# Strain along [100] under uniaxial stress as a control on the volume per atom of Cs3BrCl2 (Immm)

The aim is to find the strain along [100] under uniaxial stress at which Cs3BrCl2 (Immm) attains a volume per atom of 43.41 Å³, to within 0.03 Å³. Calculations with vdW-DF-cx in SIESTA provide the answer. We restrict the runs to -3.6, -2.4, -1.2 and 0 %, and no intermediate settings are computed.

The first run, at -1.2 %, gives 43.51 Å³. The current result is too high, and stretching a crystal usually gives it more volume. The next run therefore uses -3.6 % and yields 43.18 Å³. The two most recent runs define a straight line that meets the target at about -1.9 %. The run at -2.4 %, the nearest available setting, gives 43.35 Å³. The neighbouring settings -2.4 % and -1.2 % give results on either side of 43.41 Å³, but neither falls within the tolerance. The closer of the two is -2.4 %, with 43.35 Å³. A straight line between the two results reaches the target at about -2.0 %.

The next table sets out each of these runs in the order in which they were performed.

```json
[
  {"strain (%)": -1.2, "volume per atom (Å³)": 43.51},
  {"strain (%)": -3.6, "volume per atom (Å³)": 43.18},
  {"strain (%)": -2.4, "volume per atom (Å³)": 43.35}
]
```